A worked search: density across crystals of space group Cmmm

Our question: which of 12 crystals of space group Cmmm has a density of 8.993 g/cm³, within 0.300 g/cm³? We calculate the density for one candidate at a time, with PET-OMat-S in UPET. Each candidate's mean atomic mass is known in advance. The table gives it:

| candidate | mean atomic mass (u) |
|---|---|
| TiVGe2 | 61.02 |
| YInN2 | 57.94 |
| CoCu | 61.24 |
| Hf3TiO8 | 59.28 |
| CuPd3 | 95.70 |
| ZrHf2TaN4 | 85.65 |
| Fe2PdPt | 103.30 |
| CrSnS4 | 49.82 |
| ZrTiNb2B8 | 34.28 |
| TiNbO4 | 34.13 |
| Cs2CdPbBr3Cl3 | 93.15 |
| NbWMo2 | 117.16 |

In earlier results for crystals of space group Cmmm, mean atomic mass and density mostly rise together. So we pick candidates by their mean atomic mass.

First up: ZrHf2TaN4. We get a density of 12.354 g/cm³. Above the target, so the next candidate should have a lower mean atomic mass. YInN2, at 57.94 u, gives 6.910 g/cm³. Fit a straight line to the last two points. The target falls at a mean atomic mass of roughly 68.54 u. We pick CoCu (61.24 u), the nearest one left. We get 8.882 g/cm³. We have found the crystal we were looking for. The search is over.